Target effective electron mass among crystals with the rock-salt structure

The 11 crystals with the rock-salt structure are searched for an effective electron mass of 0.319 mₑ, within 0.006 mₑ, by calculating one candidate at a time with PBE in Elk. All calculations use structures relaxed earlier with PBEsol.

The minimum direct gap of each candidate is known from earlier calculations:

```
candidate  minimum direct gap (eV)
RbBr                           4.4
NaF                            6.3
CaS                            3.1
NaI                            3.7
NaBr                           4.2
RbF                            5.9
SrTe                           2.4
NaCl                           5.2
MgO                            4.7
RbI                            3.9
CaSe                           2.9
```

In earlier results for crystals with the rock-salt structure, the effective electron mass is mostly larger where the minimum direct gap is larger. Candidates are chosen accordingly. For NaI, the first candidate, the effective electron mass is 0.265 mₑ. To bring the value up, RbBr with a larger minimum direct gap (4.4 eV) is calculated next: 0.372 mₑ. The last two results, joined by a straight line, reach the target at a minimum direct gap of about 4.1 eV. Of the remaining crystals, NaBr with 4.2 eV is closest. It gives 0.315 mₑ. The result is within the tolerance, and this crystal is the one sought.